**The formation energy of crystals of space group C222 that contain phosphorus: looking for a match**

Among 9 crystals of space group C222 that contain phosphorus, the search is for a crystal with a formation energy of -0.40 eV/atom, allowing 0.02 eV/atom. Each candidate's formation energy is computed in turn with r2SCAN in GPAW. The mean atomic mass is already known for each candidate and is listed in the following table.

```
candidate,mean atomic mass (u)
In3As2P,87.5
Al6AsP5,32.6
CdHgAs2P2,87.5
In4Cu2AsPSe4,84.0
Al2B4P5N,22.2
Al2B4PN5,16.5
Al4Cu2AsPSe4,54.7
Al6SbAs4P,51.2
In6AsP5,76.6
```

For crystals of space group C222 that contain phosphorus, earlier work suggests a general tendency: where the mean atomic mass is higher, the formation energy is mostly higher as well. The search makes use of this.

For Al6SbAs4P, the first crystal examined, the result is -0.57 eV/atom. Since the value is too low, the next candidate should have a higher mean atomic mass. In6AsP5, with 76.6 u, gives -0.39 eV/atom. This crystal is therefore the one sought, and the search ends here.